# YAlO3 (P6_3/mmc): determination of the biaxial strain in the (11-20) plane required for a specified volume per atom

The task is to find the biaxial strain in the (11-20) plane at which the volume per atom of YAlO3 (P6_3/mmc) reaches 12.41 Å³, to within 0.03 Å³. Calculations with vdW-DF-C09 in SIESTA 5.4.2 are used to answer it. Only the settings 0, +1.5, +3 and +4.5 % are available for calculation.

Starting at 0 %, the value obtained is 11.84 Å³.

It is known that stretching a crystal usually gives it more volume. As the present value is too low, the next run uses +1.5 %, which returns 12.01 Å³.

A straight line through the last two runs reaches the target at about +5.0 %. The nearest available setting is +4.5 %, which gives 12.43 Å³.

This meets the target of 12.41 Å³ within tolerance. The search is complete after three runs.

The table below lists each run in turn, from first to last.

| strain (%) | volume per atom (Å³) |
|---|---|
| 0 | 11.84 |
| 1.5 | 12.01 |
| 4.5 | 12.43 |